Question: which of 10 crystals of space group Pa-3 has a shear modulus of 66 GPa, within 5 GPa? The shear modulus is calculated one candidate at a time with r2SCAN in VASP 6.6.1.

The table lists the formation energy of each candidate, taken from earlier calculations.

```
candidate	formation energy (eV/atom)
IrO2	-0.86
RuO2	-1.16
InAs	-0.27
PtSb2	-0.54
PdSe2	-0.29
PdAs2	-0.36
AlSb	-0.12
PdP2	-0.44
NiP2	-0.42
PtP2	-0.80
```

In earlier results for crystals of space group Pa-3, formation energy and shear modulus mostly move in opposite directions: a higher formation energy goes with a lower shear modulus. The next candidate is chosen on that basis.

First candidate: RuO2, shear modulus 164 GPa. The result is too high. Moving to a higher formation energy, PtSb2 at -0.54 eV/atom gives 70 GPa. That is within the tolerance around the target of 66 GPa, so this crystal is the answer. The search took two runs.